The task is to find the biaxial strain in the (001) plane at which HfO2 (P2_1/c) has a volume per atom of 11.55 Å³, within 0.03 Å³. I use PW91 in SIESTA 5.4.2 for the calculations. I can only run the calculations at -2, -1, 0, +1 and +2 %, so the answer must be picked from these settings.

The first calculation is at 0 %. It gives 11.76 Å³.

With the value too high, I look at what we know: stretching a crystal usually gives it more volume. This points me to −1 %, and that run gives 11.65 Å³.

Drawing a straight line through the last two results, I expect the target near −1.9 %. I run the closest available setting, −2 %, and get 11.53 Å³.

This is within the tolerance of the target, so I stop here after three runs.

The following table gathers the runs described above, listed in the order I ran them.

| strain (%) | volume per atom (Å³) |
|---|---|
| 0 | 11.76 |
| −1 | 11.65 |
| −2 | 11.53 |